### Adjusting share of Ba replaced by Sr to reach a chosen density in BaO (rock salt)

Aim: find the share of Ba replaced by Sr at which the density of BaO (rock salt) reaches 5.95 g/cm³, within 0.05 g/cm³. Calculations with rigid-ion Morse in LAMMPS 22 Jul 2025 answer this. Calculations can be done at 0, 25, 50, 75 and 100 % and at no other setting.

Start at 75 %. The run gives 5.34 g/cm³.

Below the target. One point gives no direction. Second run at 50 %: 5.61 g/cm³.

Drawing a straight line through the last two results points to about 19 %. The next run is at 25 %, the nearest possible. It gives 5.86 g/cm³.

The value moved toward the target but did not reach it. So the run at 0 % goes further. It gives 6.12 g/cm³.

Settings 0 % and 25 % are neighbours. Their results bracket 5.95 g/cm³, but neither lies within the tolerance. No setting in between is available. Best result: 25 %, with 5.86 g/cm³. Estimate from a straight line: about 16 %.

Each run described above appears in the table, in the order in which it was made.

```
share replaced (%)  density (g/cm³)
75                             5.34
50                             5.61
25                             5.86
0                              6.12
```